**Finding the biaxial strain in the (001) plane that sets the density of GaAlP2 (P-4m2)**

The target is a density of 3.13 g/cm³ for GaAlP2 (P-4m2), with a tolerance of 0.01 g/cm³. The biaxial strain in the (001) plane is varied, and each setting is calculated with SevenNet-0 in SevenNet. Only the values -2, -1, 0, +1 and +2 % can be sampled in the calculations.

We start at 0 %. The result is 3.15 g/cm³. The value is too high at this point. We moved to +1 %, since stretching a crystal usually lowers its density. The new value is 3.13 g/cm³. This value is close enough to the target. The search is complete after two runs.